We look for the biaxial strain in the (010) plane at which Zn4TeSe2S (Pm) has a volume per atom of 22.37 Å³. A deviation of up to 0.04 Å³ is accepted. Each run is a PBEsol calculation with GPAW 26.7.0. Only the settings -1.5, -0.75, 0, +0.75 and +1.5 % are available for runs.

At 0 %, the first calculation gives 22.81 Å³. The last result is too high. The relevant physics is that stretching a crystal usually gives it more volume. -0.75 % lies on the side this suggests. Its result is 22.60 Å³. Drawing a straight line through the last two results gives about -1.57 %. The next run is at -1.5 %, the nearest option. The result is 22.39 Å³. That is close enough to 22.37 Å³. We stop after three runs.